Calculations with PBE+D3 in VASP serve to find the biaxial strain in the (0001) plane that brings the volume per atom of SnS2 (CdI2 type) to 22.9 Å³, to within 0.1 Å³. Calculations are available only at -1.5, -1, -0.5 and 0 %, so the answer must be chosen from these settings.

The search begins at 0 % with a value of 23.4 Å³. Because stretching a crystal usually gives it more volume, a value that is too high calls for a move to -0.5 %. That setting gives 23.2 Å³. The change was in the right direction yet fell short, and -1 % is tried next, with 23.1 Å³ as the result. A further step in the same direction, to -1.5 %, gives 22.9 Å³, the last one having fallen short of the target. This meets the target of 22.9 Å³ within the tolerance, and no further runs are needed.